For BaSrZr2O6 (P4/mmm), the goal is a minimum direct gap of 5.354 eV, with a tolerance of 0.010 eV. The setting to vary is the biaxial strain in the (001) plane, and each run is an HSE06@PBE calculation in GPAW. These calculations start from structures that had already been relaxed with r2SCAN. The available runs cover 0, +1, +2 and +3 % and nothing in between.

The first run, at 0 %, gives 5.427 eV.

The search began at one boundary of the settings, where the value proved too high. Moving to the only side left, it tries +1 % and finds 5.356 eV. This lies close enough to the target to end the search.